This page tracks a search: what pressure brings the lattice parameter c of ZrHfAl4C5 (R3m) to 40.463 Å, to within 0.020 Å? The calculations use PET-OMAD-S in UPET 0.3.1. We can run the calculations only at 0, 1.5, 3, 4.5 and 6 GPa.

Our first run uses 4.5 GPa and returns 40.413 Å. So far the result is too low. We know that pressure usually shortens the lattice parameters, so the next run uses 1.5 GPa and gives 40.645 Å.

The target lies between the results at 1.5 GPa and 4.5 GPa, so we try 3 GPa, which lies between them. It gives 40.527 Å. Our runs at 3 GPa and 4.5 GPa enclose 40.463 Å, but both miss it by more than the tolerance, and no setting lies between them. We therefore report 4.5 GPa as the closest, with 40.413 Å. A linear estimate places 40.463 Å at about 3.8 GPa.